**Volume per atom of MgAlInO4 (R3m) as a function of share of In replaced by Sc**

Using VASP 6.6.1 with r2SCAN, we search for the share of In replaced by Sc that brings the volume per atom of MgAlInO4 (R3m) to 10.82 Å³ within 0.03 Å³. The accessible settings are restricted to 0, 33.3, 66.7 and 100 %.

A first calculation at 100 % yields 10.76 Å³. An end setting was tried first, and its result fell below the target. Settings on one side are left, so 33.3 % is run next, yielding 11.03 Å³. With the target enclosed by 33.3 % and 100 %, the next run is at 66.7 %. The result is 10.90 Å³. No available setting reaches the target of 10.82 Å³ within tolerance. The results for the neighbours 66.7 % and 100 % lie on either side, with 100 % closest at 10.76 Å³. A straight line between them meets the target at about 86 %.